In this section I look for the pressure that brings the density of CdHgTeS (R3m) to 6.84 g/cm³, within 0.01 g/cm³, with calculations done in the unnamed plane-wave code at the PBEsol level. Only the settings 0, 0.5, 1 and 1.5 GPa were available for the runs.

The search begins at 0 GPa, where the result is 6.64 g/cm³.
It is known that pressure raises the density. As the current value was too low, this pointed towards 1 GPa, and that run returned 6.78 g/cm³.
Drawing a straight line through the last two results, the target would be reached at about 1.43 GPa. The closest setting available is 1.5 GPa, and it gives 6.84 g/cm³.
This is close enough to the target of 6.84 g/cm³, so the search ended after three runs.